Among 9 crystals of space group Pm that contain tellurium, a crystal is sought whose Debye temperature lies within 5.00 K of 209.29 K. The Debye temperature is obtained candidate by candidate from PET-MAD-S 1.6 calculations in UPET 0.3.1. The known values of mean atomic mass for the candidates are collected in the table below.

<table>
<tr><th>candidate</th><th>mean atomic mass (u)</th></tr>
<tr><td>Bi2Sb2Te5Se</td><td>138</td></tr>
<tr><td>Mg3Zn5Te8</td><td>89</td></tr>
<tr><td>Cs4Hg2TeS3</td><td>116</td></tr>
<tr><td>Sn2Te2SeS</td><td>101</td></tr>
<tr><td>Zn6Be4Te6SeS3</td><td>68</td></tr>
<tr><td>ZnCd2HgTe2Se2</td><td>113</td></tr>
<tr><td>Cd10Te8SeS</td><td>113</td></tr>
<tr><td>Mg2Zn2TeSeS2</td><td>56</td></tr>
<tr><td>Mg4Te2SeS</td><td>58</td></tr>
</table>

The choice among the candidates draws on earlier results for crystals of space group Pm that contain tellurium, in which those with a higher mean atomic mass mostly have a lower Debye temperature.

The first candidate is Mg2Zn2TeSeS2, whose Debye temperature comes out as 279.80 K.

Because the result is too high, a candidate with a higher mean atomic mass followed, namely Mg3Zn5Te8 with 89 u. The calculated value is 207.69 K.

This identifies the crystal sought, and no further candidates need to be examined.